A survey of crystals of three elements for a target volume per atom

Which of 12 crystals of three elements attains a volume per atom of 12.2 Å³, within a tolerance of 0.4 Å³? Candidates are calculated in turn, at the CHGNet 0.3.0 level in the chgnet package. Each candidate's mean atomic mass is known from the outset and appears in the table that follows.

```json
[
  {"candidate": "MgZnO2", "structure": "P-6m2", "mean atomic mass (u)": 30.42},
  {"candidate": "HfSi3O8", "structure": "C2/m", "mean atomic mass (u)": 32.56},
  {"candidate": "In2AsN", "structure": "P-4m2", "mean atomic mass (u)": 79.64},
  {"candidate": "Cr3SnN", "structure": "Pm-3m", "mean atomic mass (u)": 57.74},
  {"candidate": "NdRh3B", "structure": "Pm-3m", "mean atomic mass (u)": 92.76},
  {"candidate": "ZnSeO4", "structure": "P2/c", "mean atomic mass (u)": 34.72},
  {"candidate": "Ca3WO6", "structure": "R-3", "mean atomic mass (u)": 40.01},
  {"candidate": "LaAu2Si2", "structure": "I4/mmm", "mean atomic mass (u)": 117.80},
  {"candidate": "Zn2P2O7", "structure": "C2/m", "mean atomic mass (u)": 27.70},
  {"candidate": "Fe3PdN", "structure": "Pm-3m", "mean atomic mass (u)": 57.59},
  {"candidate": "Pd4SiGe3", "structure": "P2_1/m", "mean atomic mass (u)": 83.96},
  {"candidate": "MnGeO3", "structure": "R-3", "mean atomic mass (u)": 35.11}
]
```

Earlier results for crystals of three elements show that those with a higher mean atomic mass mostly have a larger volume per atom, and this guides the choice of candidate.

We begin with LaAu2Si2, which gives 19.9 Å³.

To lower the result, a candidate with a lower mean atomic mass is needed, and Cr3SnN (57.74 u) is calculated next, giving 12.1 Å³.

This crystal therefore meets the requirement, and the search is complete.